## Finding the biaxial strain in the (110) plane that gives MnPt (P4/mmm) the wanted Fermi velocity

The aim is to locate the biaxial strain in the (110) plane for which MnPt (P4/mmm) has a Fermi velocity of 9.205 ×10⁵ m/s, accurate to 0.010 ×10⁵ m/s, and VASP 6.6.1 calculations at the r2SCAN level serve this purpose. The geometries entering these calculations stem from an earlier relaxation with PBEsol. Only the settings -1, -0.5, 0, +0.5 and +1 % are accessible to the calculations, which restricts the comparison to these points.

The first run, at 0 %, gives 9.390 ×10⁵ m/s.
Being too high, the value calls for a second run to find the direction, and at +1 % this yields 9.206 ×10⁵ m/s.
As this result falls within the tolerance around the target of 9.205 ×10⁵ m/s, the search stopped at this point.